Matching a wanted surface energy within films with (100) faces

Using PET-OMat-S in UPET 0.3.1, we calculate the surface energy of 14 films with (100) faces one after the other until one of them comes within 0.07 J/m² of 2.02 J/m².

The table below gives the mean nearest-neighbour distance for each candidate, taken from earlier calculations.

```
candidate	crystal structure	film	mean nearest-neighbour distance (Å)
SrLaBi(100)	I4/mmm	7.3 Å	3.398
TiNiSi2(100)	Pmn2_1	7.6 Å	2.406
AlIn2SbP2(100)	Imm2	6.3 Å	2.530
SnPb2Te2Se(100)	Imm2	4.4 Å	2.914
TaNbRu2(100)	P2/m	4.5 Å	2.587
TaWN2(100)	Imm2	7.3 Å	2.130
Ta2Nb3N5(100)	C2	5.2 Å	2.129
NaSbO3(100)	Pnma	5.5 Å	2.021
Al2GaInN4(100)	I-4	4.6 Å	1.822
HfTiSi2(100)	Pmn2_1	5.6 Å	2.507
CeIr2P2(100)	P4/nmm	8.2 Å	2.488
Ti2SiGe3(100)	C2	8.7 Å	2.579
Al4GaAs5(100)	Imm2	6.1 Å	2.464
RuGeS(100)	Pmn2_1	4.5 Å	2.342
```

In films with (100) faces, as earlier results show, the surface energy mostly decreases as the mean nearest-neighbour distance becomes larger. This served as our guide in the search. First we calculate AlIn2SbP2(100) and obtain 0.54 J/m². The result is below the target. We therefore pick Al2GaInN4(100), whose mean nearest-neighbour distance is smaller at 1.822 Å, and obtain 2.04 J/m². That matches the target of 2.02 J/m², and the search stops after two runs.